We used the unnamed code with PBEsol to work out which strain along [110] under uniaxial stress gave CaTiO3 (I4/mcm) a volume per atom of 11.02 Å³, allowing 0.01 Å³ either way. Only the settings -1.5, -0.75, 0, +0.75 and +1.5 % are admissible for the calculations.

The first run, at 0 %, gave 11.05 Å³. Since stretching a crystal usually gives it more volume, and our value was too high, we went to -0.75 % next. It came out at 11.00 Å³. We ran out of settings without a match. The neighbouring settings -0.75 % and 0 % bracketed 11.02 Å³, yet both results missed the tolerance. Of the two, -0.75 % came closest, at 11.00 Å³. Drawing a straight line between them put the target at roughly -0.45 %.